Identifying a crystal with a prescribed work function among films that contain zirconium

Which of 13 films that contain zirconium has a work function of 3.982 eV, within a tolerance of 0.060 eV? To answer this, the work function of individual candidates is calculated in turn with PBEsol in the unnamed code. Previous calculations have established the mean nearest-neighbour distance of each candidate. The table below presents these values.

```
candidate,crystal structure,film,mean nearest-neighbour distance (Å)
ZrTi2N2O(110),I4mm,4.4 Å,2.097
ZrTi3N4(010),C2/m,6.1 Å,2.007
SrZrO2(11-20),R3m,3.6 Å,2.137
ZrTi3CrN5(110),I4mm,8.6 Å,2.018
ZrV2CN2(11-20),P3m1,6.1 Å,1.948
Zr4CN3(010),C2/m,8.0 Å,2.172
Zr3Hf2C5(110),–,"8 Å, Hf at the surface",2.244
Zr2Hf4Si3(100),–,"10 Å, Zr at the surface",2.676
ScZrGa2Ge2(010),Amm2,9.7 Å,2.747
Zr3Si(100),P4_2/n,10.9 Å,2.723
ZrTiNbN3(11-20),P3m1,7.7 Å,2.058
ZrInAgTe3(010),P2_1/m,6.1 Å,2.800
Zr2Cu(001),I4/mmm,22.1 Å,2.805
```

As earlier results for films that contain zirconium show, those with a larger mean nearest-neighbour distance mostly have a larger work function as well, and this relationship informs the order in which candidates are examined.

1. Starting with Zr3Si(100), the calculated work function is 3.569 eV.
2. This value is too low, so a crystal with a larger mean nearest-neighbour distance is considered next: Zr2Cu(001), whose mean nearest-neighbour distance is 2.805 Å. It gives 4.007 eV.

As this value is within the tolerance of the target, the search is concluded, and this crystal is the one sought.